Runs with AM05 in ABINIT 10.8.3 are used to find the strain along [110] under uniaxial stress at which MgH2 (rutile) reaches a uniaxial stress of -1.0 GPa. A deviation of up to 0.1 GPa is accepted. Calculations can be done for -1, -0.5, +0.5 and +1 % and for no other setting.

At -0.5 %, the first run yields -0.5 GPa. The current value is too high. The next setting follows from physics, because more stretching needs more tensile stress. We choose -1 %. It yields -1.0 GPa. This is within the tolerance of the target, -1.0 GPa. The search ends here, after two runs.